Finding the pressure that gives LuCrO3 (Pnma) the wanted density

The question is at which pressure the density of LuCrO3 (Pnma) reaches 9.19 g/cm³, within 0.02 g/cm³. I answered it with PBEsol calculations in VASP. Runs are limited to 0, 3, 6 and 9 GPa, and no other settings are available.

At 3 GPa, the first calculation comes out at 8.97 g/cm³.
As the value is too low and pressure raises the density, the search shifts to 6 GPa. That run gave 9.09 g/cm³.
A straight-line fit to the last two runs points to about 8.5 GPa. The nearest setting is 9 GPa, with a result of 9.20 g/cm³.
That sits within the tolerance of the target, so no further runs are needed. Total: three runs.